Finding the biaxial strain in the (0001) plane that gives Al3InO6 (R3) the desired in-plane stress

Calculations with MACE-MPA-0 in MACE were used to determine at which biaxial strain in the (0001) plane the in-plane stress of Al3InO6 (R3) comes to −5.30 GPa, within 0.90 GPa. Runs are available at -2, -1, +1 and +2 % and at no other settings, which means the setting in question can only be one of these.

The search begins at −2 %, where the result is −10.15 GPa. It is known that more stretching needs more tensile stress. With the current value too low, this pointed the search toward −1 %, and the run there gave −4.88 GPa. That is close enough to −5.30 GPa to fall within the tolerance, and no further runs were needed. Between the runs, a value of exactly −5.30 GPa would correspond to about −1.08 %.